Using PBEsol in ABINIT, I searched for the share of Ba replaced by Sr that brings the lattice parameter c of Ba3ZrTi2O9 (P-3m1) to 6.966 Å, within 0.006 Å. The settings are limited to 0, 33.3, 66.7 and 100 %, so any run has to use one of them.

I began with a run at 0 % and got 7.004 Å. Starting from the extreme setting gave a result above the target, so there was only one direction left to go. I moved to 33.3 %, and the result was 6.963 Å. Since this lies within the tolerance, no further runs were needed. The search took two runs in total.